Calculations with CP2K at the PBE level are used to find the pressure at which Na3ScAs2 (Cmmm) has a lattice parameter b of 10.525 Å ± 0.040 Å. The permitted settings are 0, 2, 4 and 8 GPa. No other values can be requested.

Starting value: 11.377 Å at 0 GPa. Value so far: too high. Physically, pressure usually shortens the lattice parameters. The search therefore moves to 4 GPa, with the result 10.874 Å.

The last two runs, joined by a straight line, give an estimate of 6.8 GPa. At 8 GPa, the nearest setting available, the result is 10.536 Å. The result matches 10.525 Å within the tolerance. The search ends after three runs.